The question here is which of 13 crystals of space group P3m1 has a shear modulus of 112.9 GPa, within 4.0 GPa. The shear modulus is calculated with SevenNet-l3i5 in SevenNet, one candidate at a time.

Here is the mean nearest-neighbour distance of each candidate, as known from earlier calculations:

| candidate | mean nearest-neighbour distance (Å) |
|---|---|
| Ti3Mo3Si2C4 | 2.2064 |
| InB3N4 | 1.6241 |
| Mn2Cd2Te3Se | 2.8798 |
| Si3Sn4C | 2.4183 |
| Hg4TeSe3 | 2.7360 |
| CoNiPt | 2.5398 |
| Ta2NbCN2 | 2.2421 |
| Zr3VMo2N6 | 2.2079 |
| Ti2NbMoN4 | 2.1540 |
| Ga6As5P | 2.4570 |
| TiNb2CN2 | 2.1782 |
| ZrHfTaN3 | 2.2209 |
| CoCuPt | 2.5379 |

The choice was guided by earlier results for crystals of space group P3m1, where those with a larger mean nearest-neighbour distance mostly had a lower shear modulus.

The first calculation, for ZrHfTaN3, gave 91.2 GPa. Too low, so the search moved to a smaller mean nearest-neighbour distance. The next candidate, Ti2NbMoN4 with 2.1540 Å, gave 114.7 GPa. Since that is close enough to 112.9 GPa, this crystal is the one the search was meant to find, and the search ends after two runs.